Which of 8 crystals that contain tin has an estimated Vickers hardness of 6.5 GPa, within 0.2 GPa? I calculated the estimated Vickers hardness with PBEsol in GPAW, one candidate at a time. I start from the volumes per atom obtained in earlier calculations, which the table below gives for each candidate.

| candidate | structure | volume per atom (Å³) |
|---|---|---|
| Si7Ge8Sn | P-4m2 | 22.22 |
| SiGe4Sn3 | P-43m | 26.54 |
| GeSn | P-3m1 | 28.59 |
| Si3GeSn2 | I-4m2 | 25.02 |
| Si5Sn3 | P-43m | 25.00 |
| Si5Sn3 | Cmm2 | 24.89 |
| SiGeSn2 | P3m1 | 27.62 |
| Si7Sn | Amm2 | 21.67 |

I relied on a trend seen in earlier results for crystals that contain tin: where the volume per atom is larger, the estimated Vickers hardness mostly falls.

The first candidate is SiGe4Sn3, and its estimated Vickers hardness comes out as 5.4 GPa. The result lies below the target, so the next candidate was Si3GeSn2, with a smaller volume per atom of 25.02 Å³. Its result is 6.4 GPa. This crystal meets the target of 6.5 GPa, and I ended the search here.